# A search for a given electron affinity among films with (110) faces

Using GPAW with r2SCAN, candidates from 12 films with (110) faces are calculated one by one until the electron affinity matches 4.6 eV within 0.1 eV. Known from earlier calculations, the mean nearest-neighbour distance of each candidate is given in the following table.

```
candidate     crystal structure                   film  mean nearest-neighbour distance (Å)
AlAs(110)           zinc blende                 14.1 Å                                 2.44
CdGeP2(110)               I-42d                  6.1 Å                                 2.34
CaSe(110)             rock salt                 12.5 Å                                 2.89
YN(110)               rock salt                  8.6 Å                                 2.32
AlN(110)            zinc blende                  6.2 Å                                 1.82
BSb(110)            zinc blende                  9.2 Å                                 2.23
SrS(110)              rock salt                  4.2 Å                                 2.81
SrMgSe2(110)             P4/mmm                 11.8 Å                                 2.81
Si2GeC(110)               I-42d                  3.5 Å                                 1.92
InCuSe2(110)              I-42d                  8.2 Å                                 2.42
LiGaSe2(110)              I-42d                  4.2 Å                                 2.47
KCl(110)                      –  8 Å, K at the surface                                 3.23
```

For films with (110) faces, the mean nearest-neighbour distance and the electron affinity mostly move in opposite directions in earlier results, with a larger mean nearest-neighbour distance going with a smaller electron affinity. The choice below follows this. First, CaSe(110) is calculated, giving 2.3 eV. That is too low, so the next candidate should have a smaller mean nearest-neighbour distance: BSb(110), with 2.23 Å. It gives 4.6 eV. That is within the tolerance, so this crystal is the answer, found after two runs.